Selecting among crystals that contain cobalt by density of states near the Fermi level

The goal is a density of states near the Fermi level of 1.3 states/eV per atom, within 0.1 states/eV per atom, and the candidates are 11 crystals that contain cobalt. Calculations with PBE in SIESTA are done for one candidate at a time. All calculations used structures that had been relaxed beforehand with PBEsol. The table below lists the mean atomic mass of each candidate, which is already known.

```json
[
  {"candidate": "CdCoSi2As2", "structure": "R3m", "mean atomic mass (u)": 63},
  {"candidate": "CoNiSi2", "structure": "Pmc2_1", "mean atomic mass (u)": 43},
  {"candidate": "Co6Ir", "structure": "C2/m", "mean atomic mass (u)": 78},
  {"candidate": "Fe2CoIr", "structure": "Cmmm", "mean atomic mass (u)": 91},
  {"candidate": "Mn2Co2N", "structure": "Cmmm", "mean atomic mass (u)": 48},
  {"candidate": "Al3Co2", "structure": "C2/m", "mean atomic mass (u)": 40},
  {"candidate": "CoPt2Rh", "structure": "C2/m", "mean atomic mass (u)": 138},
  {"candidate": "YCo5", "structure": "P6/mmm", "mean atomic mass (u)": 64},
  {"candidate": "MnCoNiPd", "structure": "Pmm2", "mean atomic mass (u)": 70},
  {"candidate": "FeCo3Ni3Ge", "structure": "P4mm", "mean atomic mass (u)": 60},
  {"candidate": "NbCo6Mo", "structure": "P-6m2", "mean atomic mass (u)": 68}
]
```

In earlier results for crystals that contain cobalt, the mean atomic mass and the density of states near the Fermi level mostly rise together, so that a higher mean atomic mass tends to mean a higher density of states near the Fermi level. The candidates are picked with this in mind. We start with CoNiSi2, which gives 0.3 states/eV per atom. Since the value is too low, the next choice is Fe2CoIr, with a higher mean atomic mass of 91 u. The result is 0.8 states/eV per atom. The result is below the target. We therefore move to a crystal with a higher mean atomic mass, namely CoPt2Rh (138 u), which gives 1.4 states/eV per atom. The result lies within the tolerance, which makes this the crystal the search set out to find.